This search goes through 8 crystals with the zinc-blende structure to find one with a linear thermal expansion coefficient at 300 K of 5.21 ×10⁻⁶/K, within 0.20 ×10⁻⁶/K. The linear thermal expansion coefficient at 300 K is calculated for one candidate at a time, using PET-OMAD-S in UPET 0.3.1. For each candidate, the shear modulus is already known from earlier calculations:

```json
[
  {"candidate": "GaN", "shear modulus (GPa)": 100.0},
  {"candidate": "BN", "shear modulus (GPa)": 337.4},
  {"candidate": "AlN", "shear modulus (GPa)": 114.3},
  {"candidate": "TiN", "shear modulus (GPa)": 71.5},
  {"candidate": "SnC", "shear modulus (GPa)": 80.4},
  {"candidate": "ZnSe", "shear modulus (GPa)": 27.9},
  {"candidate": "CuI", "shear modulus (GPa)": 15.2},
  {"candidate": "MgO", "shear modulus (GPa)": 49.6}
]
```

For crystals with the zinc-blende structure, earlier results suggest that the shear modulus and the linear thermal expansion coefficient at 300 K tend to move in opposite directions: a higher shear modulus mostly means a smaller linear thermal expansion coefficient at 300 K. That guides which candidate to try.

1. The first candidate, TiN, gives 2.72 ×10⁻⁶/K.
2. Since that falls short, we go for a lower shear modulus. CuI, with a shear modulus of 15.2 GPa, gives 13.14 ×10⁻⁶/K.
3. A linear estimate from the last two results points to a shear modulus of roughly 58.0 GPa. The closest remaining candidate is MgO, at 49.6 GPa, which gives 5.34 ×10⁻⁶/K.

The result falls inside the tolerance, so this crystal is the one we were after.